At which pressure does the lattice parameter a of KNi2Se2 (I4/mmm) come to 3.921 Å, within 0.004 Å? This was determined from PBE calculations in CP2K. Within this study, runs can be made at 0, 1.5, 3 and 4.5 GPa and at no other setting.

We started at 0 GPa, which gives 3.978 Å. At this stage the result was too high. It is known that pressure usually shortens the lattice parameters, so 1.5 GPa was chosen next, giving 3.947 Å. Linear estimation from the last two results places the target near 2.8 GPa, so we ran 3 GPa, which yields 3.923 Å. The result agrees with the target of 3.921 Å within the tolerance, so the search stopped here.